Finding the pressure at which Ba2SrHf3O9 (P4/mmm) reaches a target lattice parameter c

We now ask at which pressure the lattice parameter c of Ba2SrHf3O9 (P4/mmm) reaches 12.3074 Å, to within 0.0060 Å, and we answer this with calculations using PBEsol in Quantum ESPRESSO 7.5. The only settings at which we can run the calculation are 0, 1.5, 3, 4.5 and 6 GPa.

At 0 GPa, the first calculation gives a value of 12.4283 Å. We know that pressure usually shortens the lattice parameters. With the current value too high, this points us toward 3 GPa, and the run there gives 12.3584 Å. Fitting a straight line to the last two points, we expect the target at about 5.2 GPa, so the next run is at 4.5 GPa, the nearest available setting. It yields 12.3254 Å. By a linear estimate from the last two runs, the target should lie at about 5.3 GPa. The run at 6 GPa, the nearest setting available, gives 12.2935 Å. Between the neighbouring settings 4.5 GPa and 6 GPa the result passes through the target of 12.3074 Å, but neither of them lands within the tolerance. The best we can offer is 6 GPa, at 12.2935 Å. A straight line through the two results suggests that the target corresponds to roughly 5.3 GPa.